The task is to find the biaxial strain in the (001) plane at which Al2Mo (P4/mmm) has a strain normal to the plane of −0.648 %, within 0.070 %, using PBE calculations in the unnamed plane-wave code. The calculations can only be run at a fixed set of settings: -1.5, -0.75, +0.75 and +1.5 %.

To begin with, a calculation at +0.75 % yields −0.345 %. The result so far is too high, and physics points the way: a crystal that is stretched in a plane usually gets thinner across it. Moving accordingly to +1.5 % gives −0.679 %. This lands close enough to the target of −0.648 %, and the search stops there. Interpolated between the calculated points, the setting for exactly −0.648 % comes to about +1.430 %.